## Finding the pressure at which GaB7P4N4 (Pmm2) reaches a wanted lattice parameter c

Using VASP 6.6.1 with PBE+D3(BJ), we search for the pressure at which the lattice parameter c of GaB7P4N4 (Pmm2) equals 5.110 Å, allowing 0.001 Å. Runs can be performed at 0, 1, 2 and 3 GPa, but not at any intermediate setting.

The first calculation, at 0 GPa, yields 5.122 Å. Because pressure usually shortens the lattice parameters, a value that is too high points toward 1 GPa. That run gives 5.115 Å. By a linear estimate the target lies near 1.7 GPa. The nearest setting we can use is 2 GPa, which gives 5.109 Å. This is within the tolerance, so the search ends here after three runs.